**Tuning the band gap of ZnCdHg2S4 (Cm) by thickness of a film with (010) faces**

We search for the thickness of a film with (010) faces that brings the band gap of ZnCdHg2S4 (Cm) to 1.75 eV. The tolerance is 0.03 eV. All runs use PBE+D4 in CP2K. The crystal structures were relaxed beforehand with PBE. The settings available for runs are 4.1, 6.2, 8.2 and 10.3 Å, and no others.

The search begins with a run at 6.2 Å, which gives 1.38 eV. This lies below the target. A second run at 10.3 Å should show which way to go. It yields 1.10 eV.

The last change made things worse. We switch to the other side and try 4.1 Å. There the value is 1.73 eV. The result lies within the tolerance. No further runs are needed.